Goal: a lattice parameter a of 6.300 Å for LaTe (rock salt), within 0.007 Å, by adjusting the pressure. All runs use PBEsol in the unnamed code. Only the following settings can be used for a run: 0, 1.5, 3 and 4.5 GPa.

I start at 4.5 GPa, which gives 6.258 Å.

At this point the result was too low. It is known that pressure usually shortens the lattice parameters, so the next run used 1.5 GPa and gave 6.342 Å.

Drawing a straight line through the last two points, I expect the target at about 3.0 GPa. The run at 3 GPa, the nearest setting, gives 6.298 Å.

With that, the target is met and no further runs are needed.